Which of the crystals of space group P3m1 that contain arsenic has the wanted band gap

Calculations with r2SCAN+D3(BJ), run in VASP, are used here to find which of 11 crystals of space group P3m1 that contain arsenic has a band gap of 0.5 eV, within a tolerance of 0.1 eV, testing one candidate at a time. The crystal structures used here had been relaxed beforehand with a different method, r2SCAN.

To guide the choice, the table below gives the mean atomic mass of each candidate, which is known in advance.

\begin{tabular}{lr}
\hline
candidate & mean atomic mass (u) \\
\hline
Al4SbAs2P & 51.3 \\
AlGa2InAs4 & 72.6 \\
AlGa2As3 & 65.2 \\
LuZnCuAs2 & 90.7 \\
Ga2InSbAs2 & 87.6 \\
MgCdAsCl & 61.8 \\
AlIn2Sb2As & 95.8 \\
LuMgCuAs2 & 82.5 \\
Ga2InAs2P & 72.5 \\
AlIn2SbAs2 & 88.0 \\
LuCdCuAs2 & 100.2 \\
\hline
\end{tabular}

For crystals of space group P3m1 that contain arsenic, earlier results suggest a useful rule: where the mean atomic mass is higher, the band gap is mostly smaller. This helps decide which candidate to try. Starting with AlGa2InAs4, we find a band gap of 0.7 eV. To bring the value down toward the target, we take Ga2InSbAs2, with a higher mean atomic mass of 87.6 u. Its result is 0.0 eV. Too low, so we move to a lower mean atomic mass. The choice is LuMgCuAs2, whose mean atomic mass is 82.5 u, and its result is 0.5 eV. The calculation for LuMgCuAs2 gives 0.5 eV, close enough to 0.5 eV, and the search ends after three runs.